The target is an elastic constant C33 of 450 GPa for TiB2 (P6/mmm), with a tolerance of 3 GPa. The setting varied is the pressure. Each run uses PET-OMAD-S in UPET. The set of possible settings was limited to 0, 2.5, 5 and 7.5 GPa.

The first run, at 5 GPa, gives 469 GPa. The value is too high. A single run cannot show the trend, so we also run at 0 GPa. That gives 444 GPa.

The results at 0 GPa and 5 GPa bracket the target. So 2.5 GPa, which lies in between, is tried next. The result is 458 GPa. The target of 450 GPa is not reached within the tolerance by any available setting. It lies between the results of the neighbouring settings 0 GPa and 2.5 GPa. The nearer result is 444 GPa, obtained with 0 GPa. A linear estimate places the target at about 1.1 GPa.